### Candidates with a given density from crystals of space group Pmn2_1

Using PET-OMat-S in UPET 0.3.1, the density is calculated candidate by candidate until one of the 12 crystals of space group Pmn2_1 comes within 0.2 g/cm³ of 8.5 g/cm³.

Below, each candidate is shown with its mean atomic mass, which is available in advance.

| candidate | mean atomic mass (u) |
|---|---|
| ScTaGa2 | 91.34 |
| InHO2 | 36.96 |
| GeSnO4 | 42.56 |
| ScTaB2 | 61.88 |
| VWN2 | 65.70 |
| MgCu2SiSe4 | 61.92 |
| TaVO5 | 44.56 |
| CoPtSi2 | 77.55 |
| Li2AlGaO4 | 21.82 |
| Ti2CoNiSi2 | 44.92 |
| TaPtSi2 | 108.05 |
| ScTaAl2 | 69.97 |

Earlier results for crystals of space group Pmn2_1 show that those with a higher mean atomic mass mostly have a higher density. This guides the choice of candidates.

First in line is TaPtSi2, with a density of 11.2 g/cm³.

Since the value is above the target, a candidate with a lower mean atomic mass is chosen: CoPtSi2, at 77.55 u. Its result is 9.5 g/cm³.

By a linear estimate from the last two results, the target corresponds to a mean atomic mass of about 59.61 u. Among those left, ScTaB2 is nearest with 61.88 u. It gives 8.5 g/cm³.

With this result, the search has found its crystal.